The task is to find which of 9 crystals that contain magnesium has a band gap of 6.99 eV, give or take 0.10 eV. Each candidate is calculated in turn with PBE, using FLEUR. Before these calculations, each structure was relaxed with another method, PBEsol.

We already know the mean atomic mass of all candidates. The table lists it.

```
candidate           mean atomic mass (u)
Mg3Al (Cu3Au type)                 24.97
Mg6As3P (R-3m)                     40.16
MgCdSe2 (R-3m)                     73.66
RbYMg4Sb4 (P2/m)                   75.86
MgZn2Au (Heusler)                  88.01
Mg3Te2Se (Immm)                    67.85
MgSnO3 (R-3)                       38.20
MgF2 (Pa-3)                        20.77
MgHg3O4 (P3m1)                     86.26
```

The choice of candidates is guided by what earlier results show for crystals that contain magnesium: a higher mean atomic mass usually comes with a smaller band gap.

The calculation for MgZn2Au, the first candidate, gives 0.00 eV. Too low, so we move to a lower mean atomic mass. The choice is MgF2, whose mean atomic mass is 20.77 u, and its result is 7.05 eV. The value now falls within the accepted range around the target, so this is the crystal the search was after.